## Finding the biaxial strain in the (0001) plane that gives ScAl2Ga3N6 (P31m) a wanted mean nearest-neighbour distance

The task: find the biaxial strain in the (0001) plane at which ScAl2Ga3N6 (P31m) has a mean nearest-neighbour distance of 1.947 Å, to within 0.001 Å. Each run is a PET-OMat-S calculation in UPET. Keep in mind that runs can be done at -0.5, 0, +0.5 and +1 % and nowhere in between.

Start with 0 %: the result is 1.942 Å.

Because stretching a crystal usually moves its atoms apart, a value that is too low points to +0.5 %. That run gives 1.946 Å. That is close enough to the target of 1.947 Å, and we are done after two runs.